# Searching crystals of four elements for a crystal with the wanted volume per atom

The question is which of 12 crystals of four elements has a volume per atom of 30.5 Å³, within 0.7 Å³. I calculate the volume per atom with PBE in CP2K 2026.2, one candidate at a time. The table below lists the mean atomic mass of each candidate, which is already known.

| candidate | structure | mean atomic mass (u) |
|---|---|---|
| ZrHfNb2N4 | Pmm2 | 64 |
| HfTi2CN2 | P-3m1 | 52 |
| AlGaSbN | Pmm2 | 58 |
| BaSrAl2As2 | Pm | 71 |
| AlGa3As3P | R3m | 61 |
| YSc3InN5 | Cm | 41 |
| Ti2TaNi3Ge3 | Amm2 | 75 |
| SrCa3Hg2Sn2 | P-4m2 | 106 |
| VInAsN | P3m1 | 64 |
| YInPdO4 | I4mm | 53 |
| CaTiMoO6 | P312 | 31 |
| Al4NiCu2Ru | Cmmm | 49 |

I let earlier results for crystals of four elements guide the choice. In those, the volume per atom is mostly larger where the mean atomic mass is higher.

I start with YSc3InN5, which gives 12.5 Å³. Since the result lies below the target, I pick SrCa3Hg2Sn2, whose mean atomic mass is higher at 106 u. It gives 30.1 Å³. That is within the tolerance, so this is the crystal the search was for.